# Which pressure gives MgSc2GeO6 (P2_1/c) the wanted lattice parameter b

Here is how I found the pressure at which MgSc2GeO6 (P2_1/c) has a lattice parameter b of 5.255 Å, to within 0.003 Å. All runs were done with PBEsol in the unnamed code. The settings open to us are 0, 5, 10 and 15 GPa, and no other values can be run.

To begin with I tried 0 GPa, which gave 5.324 Å. Since the value was too high and pressure usually shortens the lattice parameters, the sensible next step was 5 GPa. It gave 5.299 Å. A straight line through the last two runs reaches the target at about 13.8 GPa, and the nearest setting available is 15 GPa, which gave 5.255 Å. Since this lies within the tolerance, the search was complete after three runs.